The aim is to find the pressure at which the Fermi velocity of TaP (NiAs type) comes to 3.78 ×10⁵ m/s, within 0.01 ×10⁵ m/s. Calculations with PBE in GPAW 26.7.0 are used for this. The runs are restricted to the settings 0, 2.5, 5 and 7.5 GPa. Intermediate values cannot be computed.

The search begins at 0 GPa, with a result of 3.71 ×10⁵ m/s.

Since the first run was made at an extreme setting and returned a value that was too low, the search can continue in one direction only. The next run used 2.5 GPa and gave 3.78 ×10⁵ m/s. The result lies within the tolerance of the target value, so the search is complete after two runs.